# Biaxial strain in the (0001) plane as a control on the mean nearest-neighbour distance of Li2TaNbO6 (R3)

The study seeks the biaxial strain in the (0001) plane at which Li2TaNbO6 (R3) has a mean nearest-neighbour distance of 1.9576 Å, within 0.0010 Å. We run MACE-MPA-0 in MACE 0.3.16 to find it. Runs are available at -1.5, -0.75, 0, +0.75 and +1.5 % and at no other setting.

At 0 %, the first calculation yields 1.9462 Å. With the value too low, the study turns to the side that the physics favours, because stretching a crystal usually moves its atoms apart. It runs +0.75 % and obtains 1.9518 Å. A straight line through the last two runs reaches the target at about +1.53 %. The nearest available setting, +1.5 %, gives 1.9577 Å. The result lies within the tolerance, which ends the search after three runs.